## Determination of the biaxial strain in the (111) plane that sets the volume per atom of AlRu (CsCl type)

Calculations with PBEsol in VASP determine which biaxial strain in the (111) plane brings the volume per atom of AlRu (CsCl type) to 13.102 Å³, within 0.010 Å³. Only the settings -0.5, 0, +0.5 and +1 % are accessible to the calculations.

The first run, at +1 %, gives 13.367 Å³. With the result too high, the search turns to the side indicated by physics: stretching a crystal usually gives it more volume. Accordingly, +0.5 % is run next and returns 13.275 Å³.

Fitting a straight line to the last two results puts the target near -0.44 %. The run is made at -0.5 %, the nearest available setting, and gives 13.097 Å³. This is within the tolerance of the target, and the search stops after three runs.